At what biaxial strain in the (001) plane does the volume per atom of Ni2PdRuGe4 (Pm) come to 14.776 Å³, within 0.020 Å³? The runs below, done with PET-OMat-S in UPET 0.3.1, answer this. Keep in mind that we can run it at -2.25, -1.5, -0.75 and 0 %, and at no other setting.

I started at -2.25 %, which gave 14.545 Å³. The value so far is too low. Since stretching a crystal usually gives it more volume, the next setting belongs on the side that corrects this, so I tried -1.5 %, which gives 14.639 Å³. The linear estimate from the two latest runs is about -0.41 %. At -0.75 %, the nearest setting available, the result was 14.735 Å³. That step went the right way but not far enough, so the next run was at 0 %, further on. It gave 14.830 Å³. So no available setting works here. The results for the neighbouring settings -0.75 % and 0 % bracket 14.776 Å³, but both miss the tolerance. -0.75 % is the closer one, giving 14.735 Å³. If we join the two results with a straight line, it reaches 14.776 Å³ at about -0.43 %.